Among 9 crystals of four elements, we look for one whose volume per atom lies within 0.50 Å³ of 18.07 Å³. The calculations use UPET at the PET-OMAD-S level, one candidate at a time. The mean atomic mass of each candidate is already known and is listed below.

```
candidate,structure,mean atomic mass (u)
Pt2Sn2SeS7,Cm,78
Hf2TiTaSi4,Pmmm,87
MgTaNbO6,P-42_1m,44
B6SbP2N3,P31m,24
Cd2AgCCl,Imma,76
B4Sb2AsP,Cm,49
Ti3VSi2Ge2,Pmmm,49
NbVRu2N4,Cm,50
La2ZnNiSe6,R-3,88
```

Among crystals of four elements, a higher mean atomic mass has mostly gone with a larger volume per atom in earlier results. The search uses this to decide which candidate to try.

The first candidate is La2ZnNiSe6, with a calculated volume per atom of 21.76 Å³.

The result lies above the target. We therefore move to a lower mean atomic mass and try Cd2AgCCl (76 u), which gives 17.82 Å³.

With this result inside the tolerance, the crystal sought has been found.